Searching crystals of space group P4_2/mnm for a target refractive index

Which of 15 crystals of space group P4_2/mnm reaches a refractive index of 2.26, to within 0.03? Candidates are calculated in turn with PBEsol in VASP 6.6.1.

Earlier calculations give the band gap of each candidate, listed in the table below.

| candidate | band gap (eV) |
|---|---|
| BeO | 7.1 |
| MgO | 3.4 |
| HfO2 | 3.9 |
| MgTe | 2.3 |
| BaO | 1.5 |
| ZnSe | 1.4 |
| MgF2 | 6.9 |
| MgTa2O6 | 2.9 |
| Li2PtF6 | 2.4 |
| MgNb2O6 | 2.2 |
| CaC2 | 1.7 |
| MgP2O6 | 2.6 |
| Ta2ZnO6 | 2.8 |
| MgC2 | 2.3 |
| SiO2 | 5.3 |

Earlier results for crystals of space group P4_2/mnm show that those with a larger band gap mostly have a lower refractive index, and this guides the choice of candidates.

The search opens with SiO2, at 1.86. The value is too low, which points to a smaller band gap. The next candidate, MgO at 3.4 eV, gives 1.72. Contrary to the rule of thumb, MgO takes the value further from the target, which shows that the band gap alone does not decide it. The search goes on. Since the result falls short of the target, the next choice is ZnSe, whose band gap of 1.4 eV is smaller. It yields 2.63. Following a straight line through the two latest results, the target lies at a band gap near 2.2 eV, so MgNb2O6 (2.2 eV), the nearest remaining candidate, is tried and gives 2.44. From a linear estimate, the target should correspond to a band gap of about 3.0 eV. Next is MgTa2O6, whose band gap of 2.9 eV is nearest to that, giving 2.28. This crystal meets the target of 2.26, so the search ends after five runs.